How the biaxial strain in the (100) plane sets the density of CsKIBr (P4mm)

At what biaxial strain in the (100) plane does the density of CsKIBr (P4mm) reach 3.41 g/cm³, to within 0.01 g/cm³? Calculations with PBEsol in VASP answer the question. Only certain settings are open to the calculations here, namely -2, -1, 0, +1 and +2 %.

A first calculation at +2 % comes out at 3.30 g/cm³. At this point the value is too low. It is well established that stretching a crystal usually lowers its density, so 0 % is the sensible next step. It gives 3.37 g/cm³. On a straight line through the last two points, the target falls at about -1.1 %. The closest setting we can use is -1 %, and it yields 3.41 g/cm³. That lies within the tolerance, and no further runs are needed.